The aim here is to find at which pressure the density of Ta5Si3 (I4/mcm) comes to 13.33 g/cm³, within 0.03 g/cm³. I answer this with PBEsol calculations in the unnamed code. Calculations can be carried out only at the following settings: -2, -1, 0, 0.3, 0.7, 1.5, 3, 5, 7.5 and 10 GPa.

I began at 0 GPa and obtained 13.15 g/cm³. Given that pressure raises the density, and that the value so far was too low, the appropriate next setting was 5 GPa. At this setting I found 13.42 g/cm³.

From a linear estimate through the last two points, the target should lie at roughly 3.33 GPa. I chose 3 GPa as the nearest available setting, which gave 13.32 g/cm³. This lies within the tolerance around the target of 13.33 g/cm³, so I ended the search after three runs.